Which pressure brings the heat capacity at 300 K of LiCu2Si (Heusler) to 20.89 J/(K·mol of atoms), give or take 0.08 J/(K·mol of atoms)? The calculations below, done with PBEsol in VASP, settle it. Settings other than 0, 5, 10, 15 and 20 GPa could not be run, so only those values are covered.

At 0 GPa, the first calculation comes out at 22.53 J/(K·mol of atoms). With the first run at the end of the range already too high, the search could only move one way. Running 5 GPa gave 21.98 J/(K·mol of atoms). Based on a straight line through the previous two runs, about 14.9 GPa should do it. Running at 15 GPa, the nearest option, gives 21.17 J/(K·mol of atoms). From a linear estimate through the last two runs, the target should be near 18.5 GPa. The closest available setting, 20 GPa, gives 20.84 J/(K·mol of atoms). With that, the target is met within tolerance and no further runs are needed.